### Finding the biaxial strain in the (001) plane that gives FeB (Pnma) a chosen volume per atom

Runs with PET-OMat-S in UPET are used to find the biaxial strain in the (001) plane that brings the volume per atom of FeB (Pnma) to 7.76 Å³, within 0.01 Å³. The choice is limited to -2.25, -1.5, -0.75 and 0 %, since runs are possible only there.

The search starts at 0 %, which gives 7.97 Å³. -0.75 % comes next and gives 7.90 Å³. It was chosen because the value so far is too high and stretching a crystal usually gives it more volume. The last two runs, joined by a straight line, point to about -2.25 %. At -2.25 %, the nearest available setting, the value is 7.76 Å³. The result is within the tolerance, and no further run is needed.